Using VASP 6.6.1 with PBEsol, the search determines the pressure at which the volume per atom of Sr2TaBiO6 (Pmm2) equals 15.70 Å³, within a tolerance of 0.08 Å³. Runs are possible only at the following settings: 0, 2, 4, 6 and 8 GPa.

The first run, at 0 GPa, gives 16.66 Å³. The latest result is too high. The next setting is taken from the side indicated by the fact that pressure lowers the volume per atom, so the search proceeds to 2 GPa, where the value is 16.15 Å³. From the last two points, a linear estimate places the target at roughly 3.8 GPa. The run at 4 GPa, the closest setting on offer, returns 15.73 Å³. This meets the target within the allowed tolerance, and the search ends with three runs in total.